The minimum direct gap across crystals of space group I-4m2 that contain selenium: finding a match

In this exercise we look among 11 crystals of space group I-4m2 that contain selenium for one with a minimum direct gap of 1.191 eV, within 0.060 eV. The minimum direct gap is calculated for one candidate at a time with PBEsol in VASP.

Earlier calculations already give the mean nearest-neighbour distance for each candidate, as listed in the following table.

```
candidate	mean nearest-neighbour distance (Å)
Zn5Se4S	2.409
MgCd4Te3Se2	2.710
Mg5TeSe4	2.598
Be2Cd3Se4S	2.421
Cd5Te3Se2	2.719
Cd7Se2S5	2.545
MgCd4Se5	2.617
Zn5Se2S3	2.360
Zn5SeS4	2.336
Mg5Se4S	2.536
Zn2HgTe2Se	2.590
```

Earlier results for crystals of space group I-4m2 that contain selenium show that those with a larger mean nearest-neighbour distance mostly have a smaller minimum direct gap, and we use this to guide the choice of candidates.

The first candidate is Zn2HgTe2Se, and the calculation gives 0.164 eV. Since we are below the target, the next candidate should have a smaller mean nearest-neighbour distance. We choose Zn5Se4S, whose mean nearest-neighbour distance is 2.409 Å, and get 1.345 eV. A straight line through the last two results puts the target at a mean nearest-neighbour distance of about 2.433 Å. Of the candidates left, Be2Cd3Se4S is closest, at 2.421 Å. It gives 0.957 eV. The results collected so far, read together with the rule behind the search, place the mean nearest-neighbour distance of the wanted crystal between 2.409 Å and 2.421 Å. Since no candidate that remains untried has a mean nearest-neighbour distance in that interval, the search stops here. The nearest value came from Zn5Se4S, which gave 1.345 eV.